### Finding the pressure that gives Al5InN6 (P3m1) the wanted density

Let's find which pressure brings the density of Al5InN6 (P3m1) to 4.133 g/cm³, within 0.020 g/cm³. The calculations use SCAN in VASP 6.6.1. Runs exist for 0, 5, 10, 15 and 20 GPa. Those are the only settings we can pick from.

Starting at 10 GPa, the result is 4.336 g/cm³. The current value is too high. It is known that pressure raises the density. Following that, the next setting is 5 GPa, with a result of 4.241 g/cm³. Using a straight line through the two latest runs, we'd expect the target at about -0.7 GPa. We run the nearest setting, 0 GPa, and get 4.139 g/cm³. So the result falls within the tolerance, and the search is finished after three runs.

Putting it all together, this table shows each run in the sequence we did them.

```
pressure (GPa),density (g/cm³)
10,4.336
5,4.241
0,4.139
```